Among 13 crystals that contain arsenic, one is sought whose volume per atom lies within 0.700 Å³ of 29.568 Å³. The volume per atom is obtained candidate by candidate from SevenNet-0 calculations in SevenNet 0.13.0.

The mean atomic mass of each candidate is already known and is listed below.

```
candidate           mean atomic mass (u)
Al2Ga3InAs5N (Cm)                  63.88
AlAs (rock salt)                   50.95
Al3GaAs3P (Cm)                     50.80
MgZnSn2As4 (Aem2)                  78.35
Mg2As2O7 (C2/m)                    28.22
Ga2InSb2As (P3m1)                  95.45
InAs (zinc blende)                 94.87
Ga4SbAsP2 (P-42m)                  67.19
In4As3P (Cm)                       89.38
Ga3As2P (Cc)                       65.00
GaAs (wurtzite)                    72.32
Li2NbAsO6 (R3)                     27.77
Sr2Mn2ZnAs3 (I4mm)                 71.91
```

Within crystals that contain arsenic, earlier work shows that a larger volume per atom is mostly found together with a higher mean atomic mass, and candidates are chosen accordingly. The search begins with AlAs, which gives 18.569 Å³. The value lies below the target, so In4As3P, whose mean atomic mass of 89.38 u is higher, is calculated next, giving 28.671 Å³. From the last two results, a linear estimate suggests a mean atomic mass of about 92.79 u. The remaining candidate nearest to this is InAs (94.87 u), giving 29.658 Å³. With the target of 29.568 Å³ met within the tolerance, the search ends here, after three runs, with this crystal.